## Search over biaxial strain in the (10-10) plane for a target mean nearest-neighbour distance in ZnTe (wurtzite)

This section determines the biaxial strain in the (10-10) plane that gives ZnTe (wurtzite) a mean nearest-neighbour distance of 2.590 Å, within 0.002 Å, from PBEsol calculations in GPAW. The available settings are limited to -2.4, -1.6, -0.8 and 0 %.

The first run, at 0 %, gives 2.620 Å. So far the result is too high. From physics, stretching a crystal usually moves its atoms apart. This points to -1.6 %, and the run gives 2.601 Å.

A linear estimate from the last two runs places the target near -2.53 %. We run the closest available setting, -2.4 %, and obtain 2.589 Å. This value is within the tolerance, which ends the search.

The following table collects every run from this section, in the order of execution.

| strain (%) | mean nearest-neighbour distance (Å) |
|---|---|
| 0 | 2.620 |
| -1.6 | 2.601 |
| -2.4 | 2.589 |